Identifying a crystal with the required ionisation energy from among films with (010) faces

We require a crystal, from 12 films with (010) faces, whose ionisation energy is 6.2 eV (tolerance 0.1 eV). Each candidate is calculated in turn with GPAW at the HSE06@PBE level. All structures were first relaxed at the r2SCAN level. Previous calculations provide the band gap for each candidate, as follows.

\begin{tabular}{lrrr}
\hline
candidate & crystal structure & film & band gap (eV) \\
\hline
MgCdHgTe3(010) & Imm2 & 4.6 Å & 2.380 \\
Si2GeC5(010) & Cm & 6.0 Å & 1.149 \\
Tl3AsSe2S(010) & Cm & 14.4 Å & 1.609 \\
MgZn2O3(010) & Imm2 & 4.8 Å & 3.561 \\
ZrHfSe4(010) & P2\_1/m & 4.0 Å & 2.691 \\
Al2GaAsP2(010) & Imm2 & 5.9 Å & 1.086 \\
SiGe3(010) & Imm2 & 19.6 Å, H-capped & 0.884 \\
Si5Sn(010) & Imm2 & 5.9 Å, H-capped & 1.745 \\
AlGa2As2P(010) & Cm & 7.9 Å & 1.832 \\
LaTaO4(010) & P2/c & 5.7 Å & 6.377 \\
Si3Ge(010) & Pmc2\_1 & 6.7 Å, H-capped & 1.741 \\
Ta2O5(010) & Cmmm & 13.0 Å & 2.836 \\
\hline
\end{tabular}

Past results for films with (010) faces suggest that a larger band gap mostly means a higher ionisation energy, and this is used to guide the search.

Starting with SiGe3(010), the ionisation energy comes out at 4.4 eV. Next comes MgZn2O3(010), chosen for its larger band gap of 3.561 eV because the last result was too low, and it yields 7.3 eV. The straight line through the two latest results meets the target at a band gap of about 2.546 eV. Among the remaining crystals ZrHfSe4(010), with 2.691 eV, is closest, and its result is 6.5 eV. The last two results, joined by a straight line, point to a band gap of about 2.365 eV. MgCdHgTe3(010), with 2.380 eV, is the closest remaining candidate and gives 5.8 eV. Outcome: no match found. The guiding rule, taken together with the results so far, places the band gap of the required crystal between 2.380 eV and 2.691 eV. No untried candidate lies in that interval. Closest result recorded: ZrHfSe4(010), with 6.5 eV.